Goal: a mean nearest-neighbour distance of 2.2587 Å for Ba2Zr2N3F3 (P4mm), within 0.0006 Å, by adjusting the biaxial strain in the (001) plane. Calculations: PBE, VASP 6.6.1. The only settings available for runs are -1.5, -1, -0.5 and 0 %.

I started at -1.5 %, which gives 2.2471 Å. The result so far is too low. Since stretching a crystal usually moves its atoms apart, I moved to -0.5 %, which gives 2.2548 Å. A straight line through the last two runs reaches the target at about +0.01 %. The nearest setting available is 0 %, which gives 2.2588 Å. This lies within the tolerance, which ends the search after three runs.